Finding the share of Ni replaced by Pt that gives Ni4W (I4/m) its target volume per atom

Task for Ni4W (I4/m): tune the share of Ni replaced by Pt until the volume per atom hits 14.103 Å³, within 0.200 Å³. All runs use PBEsol in the unnamed plane-wave code. The only settings we can calculate are 0, 25, 50, 75 and 100 %.

First run at 0 %: 11.273 Å³. At the extreme setting tried first, the value is too low, so only one direction is open. The next run takes 50 % and returns 13.240 Å³.

We fit a straight line to the last two runs, which hits the target near 72 %. The run at 75 %, closest to that, gives 14.167 Å³. This is within the tolerance, so the search stops here.

All runs so far appear here in order:

```
share replaced (%)	volume per atom (Å³)
0	11.273
50	13.240
75	14.167
```